For IrW (Pmma), the thickness of a film with (001) faces is sought at which the density of states near the Fermi level comes to 0.85 states/eV per atom within 0.01 states/eV per atom. The runs use PBEsol in GPAW. Calculations are available only at the following settings: 4.8, 9.6, 14.4 and 19.2 Å.

At 14.4 Å, the first run yields 0.79 states/eV per atom.

A second run is needed to find the direction, since the value is too low. At 19.2 Å it gives 0.72 states/eV per atom.

The last step went the wrong way, so the next run is on the other side, at 4.8 Å. It gives 0.93 states/eV per atom.

The target lies between the results at 4.8 Å and 14.4 Å, so the next run is at 9.6 Å. It gives 0.85 states/eV per atom.

The result meets the target of 0.85 states/eV per atom within the tolerance, so no further run is needed. The search took four runs.